A screen of crystals of space group R3m for a chosen minimum optical phonon frequency

The target is a minimum optical phonon frequency of 171.28 cm⁻¹, within 5.00 cm⁻¹, and the candidates are 12 crystals of space group R3m. Calculations with LDA in SIESTA are run for one candidate after another.

The table below lists the mean nearest-neighbour distance of each candidate, taken from earlier calculations.

| candidate | mean nearest-neighbour distance (Å) |
|---|---|
| TaSiC2 | 1.95 |
| BiAsTe2Se | 2.93 |
| In5Sb2As2P | 2.65 |
| GaSe | 2.44 |
| AlSbP2 | 2.42 |
| Mg2PBr | 2.49 |
| BiSbTe2Se | 3.01 |
| Ga2SeS | 2.39 |
| Sb2TeSe2 | 2.91 |
| AlInO3 | 1.92 |
| VSbC2 | 1.99 |
| Zn2AsI | 2.46 |

The choice of candidates is guided by earlier results for crystals of space group R3m: there, a larger mean nearest-neighbour distance mostly comes with a lower minimum optical phonon frequency.

1. The first calculation is for GaSe. Its minimum optical phonon frequency comes out as 58.81 cm⁻¹.
2. Because the value is too low, the search turns to AlInO3, which has a smaller mean nearest-neighbour distance (1.92 Å). The calculation gives 186.36 cm⁻¹.
3. By a straight line through the two latest results, the target lies near a mean nearest-neighbour distance of 1.98 Å. So next is VSbC2, at 1.99 Å: 95.71 cm⁻¹.
4. From the last two points, a straight line predicts a mean nearest-neighbour distance of roughly 1.93 Å. The nearest remaining crystal is TaSiC2, with 1.95 Å. It yields 140.35 cm⁻¹.

The search ends here without a match. Judging by the results so far and the rule that guided the search, the wanted crystal should have a mean nearest-neighbour distance between 1.92 Å and 1.95 Å, yet none of the untried candidates falls in that range. The closest result came from AlInO3, at 186.36 cm⁻¹.